### The density of ZnCdSeS (Pmm2) as a function of pressure

We seek the pressure for which the calculated density of ZnCdSeS (Pmm2) equals 5.12 g/cm³ within 0.01 g/cm³. All runs use Stillinger-Weber in LAMMPS. Runs can be carried out at 0, 0.5, 1 and 1.5 GPa, and at no other setting.

At 0.5 GPa, the starting point, the result is 5.09 g/cm³. Result so far: too low. Physical basis for the next step: pressure raises the density. Next setting: 1 GPa, giving 5.12 g/cm³. This agrees with the target of 5.12 g/cm³ to within the tolerance, which ends the search after two runs.